The goal is to find, among 11 crystals of space group I-42d, one with a density of 4.23 g/cm³ ± 0.10 g/cm³. Each candidate is calculated with optB88-vdW in CP2K 2026.2.

The mean atomic mass is available for each candidate beforehand:

```
candidate  mean atomic mass (u)
LiGaS2                     35.2
SiS2                       30.7
GeSnN2                     54.8
CdPbAs2                   117.4
GaCuSe2                    72.8
GaAuS2                     82.7
MgCdS2                     50.2
AlAgTe2                    97.5
GaAlAs2                    61.6
GaAlP2                     39.7
CdGeP2                     61.7
```

Among crystals of space group I-42d, a higher mean atomic mass has mostly gone with a higher density in earlier results. The search uses this to pick candidates.

The search begins with CdGeP2, whose density is 4.36 g/cm³. Too high. The next candidate, GaAlAs2, has a lower mean atomic mass of 61.6 u and gives 4.30 g/cm³. This is the crystal the search was looking for.